### Finding the pressure that sets the volume per atom of MoP (WC type)

For MoP (WC type) we seek the pressure that brings its volume per atom to 13.703 Å³, allowing a tolerance of 0.020 Å³. The calculations are run with PBEsol in VASP. The settings at which a run can be made are 0, 2, 4, 6 and 8 GPa, and none besides.

A first calculation at 0 GPa yields 14.144 Å³. As the current value is too high and pressure lowers the volume per atom, the search moves to 4 GPa. This gives 13.912 Å³. Drawing a straight line through the two most recent results, we expect the target near 7.6 GPa. We therefore run at 8 GPa, the closest setting to hand, and obtain 13.699 Å³. The value is now close enough to 13.703 Å³, and no further runs are needed.